We sought the biaxial strain in the (0001) plane at which the density of TiSnS4 (P-3m1) reaches 4.061 g/cm³, within 0.010 g/cm³. The density was calculated with PBE+D3(BJ) in VASP. Only -2.4, -1.2, 0, +1.2 and +2.4 % are available as settings for the runs.

A first calculation at 0 % yields 3.995 g/cm³.
The current result is too low. Because stretching a crystal usually lowers its density, the search moved to -1.2 %, which gave 4.062 g/cm³.
This meets the target within the tolerance. The search required two runs.